# Searching crystals of four elements for one with the wanted minimum direct gap

My goal was to find, among 13 crystals of four elements, one whose minimum direct gap comes to 2.6 eV within 0.1 eV. I ran LDA calculations in VASP for one candidate at a time.

I already had the mean nearest-neighbour distance of every candidate from previous calculations, listed below.

```json
[
  {"candidate": "ZrHf2TiS8", "structure": "P-42m", "mean nearest-neighbour distance (Å)": 2.43},
  {"candidate": "YSc2InN4", "structure": "P4/mmm", "mean nearest-neighbour distance (Å)": 2.25},
  {"candidate": "ZnCu2SiTe4", "structure": "I-42m", "mean nearest-neighbour distance (Å)": 2.53},
  {"candidate": "Zn4Si3GeSb8", "structure": "P-4", "mean nearest-neighbour distance (Å)": 2.59},
  {"candidate": "Ba2TaSbO6", "structure": "Fm-3m", "mean nearest-neighbour distance (Å)": 2.20},
  {"candidate": "Cs2ZrI5Br", "structure": "I4mm", "mean nearest-neighbour distance (Å)": 3.02},
  {"candidate": "CaTi2PbO6", "structure": "I-42m", "mean nearest-neighbour distance (Å)": 2.05},
  {"candidate": "Ca2TiSnO6", "structure": "I4/m", "mean nearest-neighbour distance (Å)": 2.03},
  {"candidate": "ScGaBN3", "structure": "P3m1", "mean nearest-neighbour distance (Å)": 1.77},
  {"candidate": "MgZn2CdO4", "structure": "Pmm2", "mean nearest-neighbour distance (Å)": 1.97},
  {"candidate": "Mg6Te3SeS2", "structure": "Cm", "mean nearest-neighbour distance (Å)": 2.53},
  {"candidate": "ScGa2PO7", "structure": "Cm", "mean nearest-neighbour distance (Å)": 1.71},
  {"candidate": "Ga5SbAs2P2", "structure": "I-4m2", "mean nearest-neighbour distance (Å)": 2.41}
]
```

From what we already know about crystals of four elements, a smaller minimum direct gap usually comes with a larger mean nearest-neighbour distance. That guided the next pick. The first crystal I calculated was Mg6Te3SeS2, which gave 2.0 eV. Too low. Next I took Ga5SbAs2P2, whose mean nearest-neighbour distance is smaller (2.41 Å), and got 0.5 eV. This didn't follow the rule: Ga5SbAs2P2 took me further from the target. Evidently mean nearest-neighbour distance doesn't decide everything, so I continued. As the last result was too low, the search moved to a smaller mean nearest-neighbour distance and took ScGaBN3 (1.77 Å), giving 2.6 eV. So this one fits, and I did not need to look further.